Goal: find the thickness of a film with (010) faces that gives Zn3HgS4 (Cm) a band gap of 2.98 eV, to within 0.03 eV. Each run is an LAK calculation in VASP. All crystal structures had been relaxed with PBEsol before these calculations. The search is limited to 3.9, 5.8, 7.7 and 9.6 Å. Runs at other settings are not possible.

The first run, at 7.7 Å, gives 2.64 eV. The value is too low, but the direction is not yet known. A second run at 5.8 Å gives 2.70 eV. Still short of the target. We go on to 3.9 Å, which gives 3.00 eV. This is within the tolerance, so the search ends.